# Tuning the in-plane stress of Ni2PdPtGe4 (Pm) by biaxial strain in the (001) plane

The search concerns Ni2PdPtGe4 (Pm) and asks which biaxial strain in the (001) plane brings its in-plane stress to 1.74 GPa, within 0.40 GPa. The answer is obtained from MACE-MPA-0 calculations in MACE. Calculations are available only at -2.4, -1.2, +1.2 and +2.4 %.

At -1.2 %, the starting point, the calculation gives -2.14 GPa. The value obtained so far is too low. Since more stretching needs more tensile stress, the next setting is +2.4 %, which gives 3.60 GPa. On a linear estimate from the last two points, the target would be met at about +1.2 %. A run at +1.2 %, the nearest setting available, gives 1.89 GPa. The value is thus close enough to the target of 1.74 GPa, and the search concludes.